For HfNb2N3 (P4/mmm), the pressure is varied until the lattice parameter a equals 3.1337 Å within 0.0009 Å. Each run uses r2SCAN in VASP. The available settings are restricted to 0, 1.5, 3, 4.5 and 6 GPa.

At 0 GPa, the first calculation yields 3.1385 Å. 3 GPa is chosen next because the value so far is too high and pressure usually shortens the lattice parameters. It gives 3.1288 Å. A straight line through the last two runs reaches the target at about 1.5 GPa. The nearest available setting is 1.5 GPa, which gives 3.1336 Å. With this result inside the tolerance of the target, the search is complete.